This workflow looks for the biaxial strain in the (001) plane that brings the strain normal to the plane of LiCl (rock salt) to -1.14 %, allowing a deviation of 0.10 %, and answers the question with PBE+D3(BJ) calculations in GPAW. Runs are possible only at the following settings: -2, -1, +1 and +2 %.

The search begins at -1 %, where the calculation gives 0.64 %. It is known that a crystal that is stretched in a plane usually gets thinner across it. With the value so far too high, the workflow continues on the side this indicates and calculates +1 %, which yields -0.61 %.

Following a straight line through the previous two runs, the target should lie near +1.8 %. The nearest setting that can be used is +2 %, and it yields -1.20 %. This result lies within the tolerance around the target of -1.14 %, so the search stops here after three runs.